### Adjusting the biaxial strain in the (001) plane to reach a target minimum direct gap in ZrHf2TiO8 (P-4m2)

Here it is shown how the biaxial strain in the (001) plane can be found at which the minimum direct gap of ZrHf2TiO8 (P-4m2) equals 4.755 eV to within 0.007 eV. Each run is a calculation with PBE0 in Quantum ESPRESSO 7.5. For the relaxation of the crystal structures, which was done before these calculations, LDA had been used. For this question, the settings at which runs can be carried out are 0, +0.8, +1.6 and +2.4 %, and no others.

A value of 4.714 eV is found in the first run, which is made at +2.4 %. The first run was made at an end of the range, and the value obtained was too low. Only the settings on one side therefore remain, so +1.6 % is tried next. It gives 4.754 eV. The result is close enough to the target, 4.755 eV, and no further runs are needed. In total, two runs were made.